**Choosing the strain along [0001] under uniaxial stress to tune the maximum atomic spin moment of Fe6Si3Ge2Sn (P3m1)**

We searched for the strain along [0001] under uniaxial stress that brings the maximum atomic spin moment of Fe6Si3Ge2Sn (P3m1) to 1.20 μB within 0.01 μB, using PBEsol in VASP. No setting other than 0, +1.2, +2.4 and +3.6 % can be run.

First result: 1.15 μB, at 0 %. With the first run at an extreme setting and its value too low, the search can only continue to one side. +2.4 % gives 1.25 μB.

From a straight line through the last two runs, the estimate is +1.2 %. The run at +1.2 %, nearest to it, gives 1.20 μB. The result is within tolerance, which ends the search after three runs.